The question was which of these 8 crystals that contain strontium has a Young's modulus of 164 GPa, give or take 4 GPa. I ran the candidates one by one with PBEsol+D3(BJ) in SIESTA.

Here is the volume per atom of each candidate from earlier calculations.

```
candidate          volume per atom (Å³)
Sr6SnPbO2 (Fm-3m)                  25.6
BaSrAgSbO6 (I-4)                   13.7
SrBiSbO6 (P312)                    15.3
SrO (rock salt)                    16.5
SrF2 (fluorite)                    15.5
SrMgO2 (P4/mmm)                    13.6
Sr3MgO4 (Pm-3m)                    15.2
SrMg3O4 (Pm-3m)                    11.7
```

The choice follows a trend seen for crystals that contain strontium: where the volume per atom is larger, the Young's modulus is mostly lower.

SrMg3O4 came first, with a result of 224 GPa.

The value was too high, so the next candidate needed a larger volume per atom. SrO has 16.5 Å³. Its result was 164 GPa.

That matches 164 GPa within the tolerance. This is the one. It took two runs.